The minimum direct gap of KI (rock salt) depends on the thickness of a film with (001) faces. We look for the thickness of a film with (001) faces that gives 3.98 eV, within 0.01 eV. For this we run PBE calculations in VASP 6.6.1. Settings in between cannot be run. The allowed settings are 7.2, 10.8, 14.4 and 18 Å.

We begin with 10.8 Å. This gives 3.91 eV. The value is too low. To find the direction, we try 14.4 Å. This gives 3.90 eV. The direction was wrong. We switch to the other side with 7.2 Å. This gives 3.97 eV. The tolerance is met. The search took three runs in total.

Here are all of these runs in one table. The first row is the earliest run.

| thickness (Å) | minimum direct gap (eV) |
|---|---|
| 10.8 | 3.91 |
| 14.4 | 3.90 |
| 7.2 | 3.97 |